Runs with HSE12 in the unnamed code determine at which biaxial strain in the (001) plane the volume per atom of W18O49 (P2/m) equals 13.13 Å³, within 0.02 Å³. For this question, the workflow performs runs at -0.75, 0, +0.75 and +1.5 % and at no intermediate setting.

A first run at 0 % returns 12.99 Å³. The current result is too low, and stretching a crystal usually gives it more volume. The next run therefore uses +0.75 % and yields 13.12 Å³. The result matches the target of 13.13 Å³ within the tolerance, and the search stops after two runs.